# Finding the strain along [1-100] under uniaxial stress that gives MoN (NiAs type) a chosen density

For MoN (NiAs type), the density should reach 9.295 g/cm³, within 0.008 g/cm³. The task is to find the strain along [1-100] under uniaxial stress at which this happens. Each run is a PET-OMAD-S calculation in UPET. Results can be computed for -2, -1, 0, +1 and +2 %, but not for any other setting.

A first run is made at 0 %. It gives 9.338 g/cm³.

So far the result is too high. Since stretching a crystal usually lowers its density, the next setting should be +2 %. The run with +2 % gives 9.260 g/cm³.

I drew a straight line through the last two results. It meets the target at about +1.1 %. The nearest setting is +1 %, which gives 9.299 g/cm³.

This result is within the tolerance of the target. The search ends here.

The next table summarizes the runs. Each row is one run, in the order it was made.

| strain (%) | density (g/cm³) |
|---|---|
| 0 | 9.338 |
| 2 | 9.260 |
| 1 | 9.299 |